**Surface energy of films that contain gallium: search for a set value**

We seek, among 11 films that contain gallium, one whose surface energy is 0.502 J/m² within 0.030 J/m², calculating the surface energy of one candidate at a time with PBE in VASP.

Earlier calculations give the following values of mean nearest-neighbour distance for the candidates.

```
candidate	crystal structure	film	mean nearest-neighbour distance (Å)
Al3Ga2Sb2As3(010)	Cm	8.4 Å	2.51
GaCuS2(110)	I-42d	7.6 Å	2.25
GaIn2Sb3(100)	I-4m2	6.9 Å	2.79
GaBP2(100)	P-4m2	12.3 Å	2.11
Al2Ga3Sb5(11-20)	R3m	4.4 Å	2.65
Al3GaPN3(11-20)	P3m1	5.0 Å	1.92
GaAlSb2(11-20)	R3m	11.0 Å	2.68
ScGaO3(100)	Pnma	10.8 Å	1.96
GaIn4Sb3As2(11-20)	R3m	9.0 Å	2.70
GaNi2As(100)	Pmn2_1	3.5 Å	2.35
Ga3In2As5(11-20)	R3m	6.3 Å	2.52
```

In earlier results for films that contain gallium, the surface energy is mostly lower where the mean nearest-neighbour distance is larger. This is used to select among the candidates.

First candidate: GaNi2As(100), with a surface energy of 1.000 J/m². The result exceeds the target. Next: GaIn2Sb3(100), whose mean nearest-neighbour distance is larger (2.79 Å). Result: 0.398 J/m². The linear estimate for the mean nearest-neighbour distance is about 2.71 Å, and of the remaining candidates GaIn4Sb3As2(11-20) comes nearest, with 2.70 Å. It gives 0.304 J/m². The result for GaIn4Sb3As2(11-20) moved away from the target, against the rule of thumb. So mean nearest-neighbour distance is not all that counts. The search continues. Since the last result is too low, the next candidate has a smaller mean nearest-neighbour distance: Al3Ga2Sb2As3(010), at 2.51 Å, giving 0.548 J/m². Linear estimate from the last two results: mean nearest-neighbour distance about 2.55 Å. Closest remaining candidate: Ga3In2As5(11-20), at 2.52 Å. Result: 0.503 J/m². Ga3In2As5(11-20) meets the target with 0.503 J/m², after five runs.